## Which share of S replaced by P gives YS (rock salt) the wanted Poisson's ratio?

The aim is a Poisson's ratio of 0.246 for YS (rock salt), within 0.002, by changing the share of S replaced by P. Each setting was calculated with PET-OMAD-S, using UPET. Since the calculations can only be done at 0, 25, 50, 75 and 100 %, the question really comes down to which of these settings gets closest.

At 50 %, the starting point, the result is 0.264. This is above the target. With only one point it is not clear in which direction to move, so I tried 0 % next, which gives 0.315. From the last two runs, a linear estimate gives about 68 %. Taking the nearest available setting, 75 %, the result is 0.250.

Still not there, although the change went the right way. The next setting is 100 %, further on, and it gives 0.245. That is within the tolerance, so the search stops here. By interpolation between the runs, the setting for exactly 0.246 is about 95.0 %.